Question: which of 13 crystals that contain lead reaches a shear modulus of 14 GPa, within 2 GPa? I compute candidates one by one using PET-MAD-S 1.6 in UPET 0.3.1.

I start from the volumes per atom of the candidates, which earlier calculations provide:

| candidate | structure | volume per atom (Å³) |
|---|---|---|
| TlPbI3 | Pnma | 41.7 |
| Nb6InPb | Pm-3 | 19.0 |
| HfSiGePbO8 | P-1 | 10.8 |
| KPb2PCl2 | P-6m2 | 29.0 |
| Ge7Pb | P3m1 | 25.3 |
| Mg2PbSe3 | P-3m1 | 23.4 |
| Au4Pb2SbP3 | Cm | 23.5 |
| Cd2PbF6 | I4/mmm | 14.3 |
| CaPb3Se2S2 | P4/mmm | 27.4 |
| SnPb2TeS2 | P3m1 | 28.7 |
| Pb5C3 | Pmm2 | 23.3 |
| Pb3SeS2 | C2/m | 27.7 |
| Cd2PbSe2S | P-3m1 | 24.0 |

Guide for the choice: in earlier results for crystals that contain lead, crystals with a larger volume per atom have mostly had a lower shear modulus.

My first run is for Cd2PbSe2S. The shear modulus is 26 GPa. Too high. I pick CaPb3Se2S2, with a larger volume per atom of 27.4 Å³, and get 29 GPa. Contrary to the rule of thumb, the result for CaPb3Se2S2 drifted away from the target. The volume per atom is not the only factor. Since the result exceeds the target, KPb2PCl2 follows, with a larger volume per atom of 29.0 Å³, and yields 14 GPa. It matches the target of 14 GPa, and I stop after three runs.